Calculations with PBEsol in VASP 6.6.1 are used to find the pressure that brings the lattice parameter c of Si2GeSnO8 (Cmmm) to 5.7275 Å, within 0.0050 Å. Calculations are available only at the following settings: 0, 5, 10, 15 and 20 GPa.

Starting at 15 GPa, the value comes out as 5.6842 Å.

The value so far is too low. Since pressure usually shortens the lattice parameters, the next run uses 5 GPa, which gives 5.7296 Å. The value falls inside the tolerance around the target, 5.7275 Å, and the search ends.